The aim is the biaxial strain in the (110) plane that brings the strain normal to the plane of BaZrO3 (cubic perovskite) to -0.57 % within 0.10 %. The calculations use rigid-ion Morse in LAMMPS. Calculations are available only at -1.6, -0.8, +0.8 and +1.6 %.

At -1.6 %, the first calculation yields 1.21 %. It is known that a crystal that is stretched in a plane usually gets thinner across it. As the result was too high, the search moved to -0.8 % and obtained 0.60 %. A straight line through the last two runs reaches the target at about +0.73 %. The nearest available setting, +0.8 %, gives -0.58 %. The target of -0.57 % is thus met within the tolerance, and the search stops here.